Out of 8 crystals of space group P3m1, we look for a crystal whose density comes to 7.15 g/cm³, allowing 0.10 g/cm³. Its density is computed candidate by candidate with rVV10 in VASP.

The following table gives the known mean atomic mass of each candidate.

```
candidate    mean atomic mass (u)
Sc2Ge2Se2S3                    54
HfSnSe2S2                      87
HfVSe2S2                       75
GaIn3Se3S                      85
PtSO                           81
ReMoTe2S2                     100
CdGe2SnO5                      51
ReW3TeS7                       91
```

Since earlier results for crystals of space group P3m1 show that a higher mean atomic mass mostly goes with a higher density, the mean atomic mass of each candidate serves as a guide in choosing which one to try.

We start with GaIn3Se3S, for which the calculation gives 4.93 g/cm³.

Being below the target, the result points toward a higher mean atomic mass, so we calculate ReW3TeS7 (91 u) and find 7.79 g/cm³.

A straight line through the last two results puts the target at a mean atomic mass of about 90 u. Of the candidates left, HfSnSe2S2 comes nearest, at 87 u, and it gives 5.78 g/cm³.

The results gathered so far, read alongside the rule that steered the search, point to a mean atomic mass somewhere between 87 u and 91 u for the crystal we are looking for. None of the remaining candidates lies in that range, so the search stops here. Of all the crystals computed, ReW3TeS7 came nearest, at 7.79 g/cm³.